Search over biaxial strain in the (001) plane for a specified density of AlInSbP (Pmm2)

This memo sets out a search for the biaxial strain in the (001) plane giving AlInSbP (Pmm2) a density of 4.417 g/cm³ within 0.009 g/cm³, using PBE calculations in GPAW 26.7.0. The settings that can be calculated are -2, -1, 0, +1 and +2 %. Values in between cannot be run.

Starting at −2 %, the value obtained is 4.488 g/cm³. Because stretching a crystal usually lowers its density, a value that is too high points towards −1 %. That setting is run next and yields 4.441 g/cm³. Moving the right way, but not far enough: the search continued to 0 %, giving 4.397 g/cm³. The search ends without a match. Settings −1 % and 0 % are adjacent and bracket the target of 4.417 g/cm³, yet both fall outside tolerance. 0 % comes closest with 4.397 g/cm³, and linear interpolation places the target at roughly −0.5 %.

The table below lists each run in turn, from first to last.

| strain (%) | density (g/cm³) |
|---|---|
| −2 | 4.488 |
| −1 | 4.441 |
| 0 | 4.397 |